Crystals of space group P2_1/c: selection by band gap

Calculations with SCAN in VASP are made for one candidate after another, to find which of 13 crystals of space group P2_1/c has a band gap of 2.234 eV within 0.100 eV. Before these calculations, the structures were relaxed with r2SCAN, which is not the method used here.

Each candidate's mean atomic mass is known beforehand and given in the table.

\begin{tabular}{lr}
\hline
candidate & mean atomic mass (u) \\
\hline
VTeO4 & 40.42 \\
Sb2O5 & 46.22 \\
Mg3WO6 & 35.27 \\
TiGeO4 & 30.75 \\
K2SnCl6 & 45.51 \\
TiO2 & 26.62 \\
NaHSO4 & 17.15 \\
PdBi & 157.70 \\
TaPO & 75.97 \\
Ba2Bi2O5 & 85.85 \\
CaMg2WO6 & 36.85 \\
TaNO & 70.32 \\
TaAsO & 90.62 \\
\hline
\end{tabular}

For crystals of space group P2_1/c, previous results indicate that the band gap is mostly smaller where the mean atomic mass is higher. Candidates are chosen accordingly.

The calculation for PdBi, the first candidate, gives a band gap of 0.000 eV. The result falls short of the target, so the search turns to a lower mean atomic mass. With TaAsO, whose mean atomic mass is 90.62 u, the value is 0.000 eV. This is too low, so a crystal with a lower mean atomic mass is taken next: K2SnCl6, whose mean atomic mass is 45.51 u. It gives 3.312 eV. From a straight line through the last two points, a mean atomic mass of about 60.19 u is expected to meet the target. TaNO comes closest at 70.32 u and gives 2.256 eV. The crystal therefore meets the requirement, and the search stops after four runs.